Searching phosphorus-doped crystals that contain antimony for a chosen substitution energy

Here are 8 phosphorus-doped crystals that contain antimony. We want one whose substitution energy comes to -0.64 eV, within 0.07 eV. Candidates are calculated one after another with r2SCAN in VASP.

The following table shows the change in volume per atom of each candidate. These values come from earlier calculations.

| candidate | crystal structure | defect | change in volume (%) |
|---|---|---|---|
| PbSbS2Br | C2/m | P-doped, cell of 30 atoms | -0.50 |
| Al4SbAs3 | P-43m | P-doped, cell of 32 atoms | -2.39 |
| AlGa4Sb5 | Cm | P-doped, cell of 30 atoms | -2.35 |
| AuSb2 | Pa-3 | P-doped, cell of 24 atoms | -1.90 |
| Al2GaSb3 | P3m1 | P-doped, cell of 24 atoms | -2.74 |
| In2SbAs | I-42d | P-doped, cell of 32 atoms | -0.76 |
| AgSbS | Pnma | P-doped, cell of 24 atoms | -0.50 |
| CoSbS | P2_13 | P-doped, cell of 24 atoms | -0.23 |

Earlier results for phosphorus-doped crystals that contain antimony show a pattern. Those with a larger change in volume per atom mostly have a higher substitution energy. That helps steer the search.

First up is P-doped AgSbS, with a result of 1.06 eV. That is too high, so the next candidate should have a smaller change in volume per atom. The choice is P-doped Al4SbAs3, whose change in volume per atom is -2.39 %. It gives -1.23 eV. By a linear estimate, the target sits at a change in volume per atom of about -1.90 %. The best match left is P-doped AuSb2, whose change in volume per atom is -1.90 %. The calculation gives 0.54 eV. A linear estimate from the last two results points to a change in volume per atom near -2.23 %. The closest remaining candidate is P-doped AlGa4Sb5, with -2.35 %. Its result is -0.32 eV. Here the search comes to an end. The results and the guiding rule suggest that the change in volume per atom of the wanted crystal lies between -2.39 % and -2.35 %. Every untried candidate lies outside that range. The best result, -0.32 eV, belonged to P-doped AlGa4Sb5. That closes the search after four runs.